# Search among crystals that contain gallium for a target minimum direct gap

Which of 14 crystals that contain gallium has a minimum direct gap of 3.83 eV, within 0.10 eV? Candidates are calculated one by one, using RPBE in VASP. Relaxed structures from PBEsol served as the starting point for these calculations.

Each candidate's mean atomic mass is known in advance, as shown here.

```json
[
  {"candidate": "ScGaN2", "structure": "P3m1", "mean atomic mass (u)": 36},
  {"candidate": "GaInO3", "structure": "C2/m", "mean atomic mass (u)": 47},
  {"candidate": "GaBP2", "structure": "P3m1", "mean atomic mass (u)": 36},
  {"candidate": "Sc2AlGaSiO8", "structure": "Cm", "mean atomic mass (u)": 26},
  {"candidate": "Al4Ga4As5P3", "structure": "Pm", "mean atomic mass (u)": 53},
  {"candidate": "GaBAs2", "structure": "R3m", "mean atomic mass (u)": 58},
  {"candidate": "Al3Ga2Sb5", "structure": "C2", "mean atomic mass (u)": 83},
  {"candidate": "NbGaO4", "structure": "C2/m", "mean atomic mass (u)": 38},
  {"candidate": "Al4Ga4Sb3As5", "structure": "Pm", "mean atomic mass (u)": 70},
  {"candidate": "Sc2GaInSiO8", "structure": "Cm", "mean atomic mass (u)": 33},
  {"candidate": "GaInN2", "structure": "P3m1", "mean atomic mass (u)": 53},
  {"candidate": "YSc2Ga2N5", "structure": "R-3m", "mean atomic mass (u)": 39},
  {"candidate": "GaAlN2", "structure": "P3m1", "mean atomic mass (u)": 31},
  {"candidate": "Sc5GaN6", "structure": "C2/m", "mean atomic mass (u)": 32}
]
```

Earlier results for crystals that contain gallium show that those with a higher mean atomic mass mostly have a smaller minimum direct gap. This guides the choice of candidates.

The first calculation, for Sc5GaN6, yields 0.84 eV. This is below the target, so a crystal with a lower mean atomic mass was chosen next: Sc2AlGaSiO8, whose mean atomic mass is 26 u. It gives 3.87 eV. This crystal fits the target, and the search stops here.